Runs with GLLB-SC in GPAW determine the biaxial strain in the (100) plane at which HfPtS4 (P2/m) has a band gap of 0.903 eV, within 0.009 eV. A separate method, PBE+D3(BJ), supplies the relaxed crystal structures used here. Only the settings 0, +0.8, +1.6 and +2.4 % are available for this search.

A first run at 0 % returns 1.085 eV. The first result, from a setting at the end of the range, lies above the target. The remaining settings all lie on one side, and the search picks +0.8 % from them. This run returns 1.048 eV. The last step moved the right way but not far enough, so the next run goes further, to +2.4 %. It gives 0.899 eV. This result is close enough to 0.903 eV, and the search ends after three runs.